At what biaxial strain in the (0001) plane does the volume per atom of GaIn2P3 (P3m1) reach 25.17 Å³, within 0.05 Å³? Calculations with MACE-MPA-0 in MACE 0.3.16 are used to answer this. The available settings are limited to -1, 0, +1 and +2 %.

At −1 %, the first run yields 24.50 Å³. Given that stretching a crystal usually gives it more volume and that the present value is too low, the next run uses +1 %. Its result is 25.18 Å³. This meets the target of 25.17 Å³ within the tolerance, and no further runs are needed. An exact value of 25.17 Å³ corresponds, by interpolation between the runs, to about +0.97 %.